The question was at which volume per atom Sb (diamond) would have a pressure of -0.9 GPa, to within 0.3 GPa. Calculations with RPBE in VASP were used to answer it. Calculations could be done only for the settings 39.011, 40.784, 42.557, 44.331, 44.332, 46.104, 47.877 and 49.65 Å³, and no values between or beyond these were available.

The first setting tried was 40.784 Å³, and the result was 2.7 GPa. At this point the value was too high. From physics, a smaller volume means a higher pressure. Following this, 44.331 Å³ was run next and gave 0.0 GPa. A linear estimate based on the last two runs gave about 45.513 Å³. The run at the nearest available setting, 46.104 Å³, gave -1.1 GPa. Since this lay within the tolerance, no further runs were needed, and three runs had been made in total.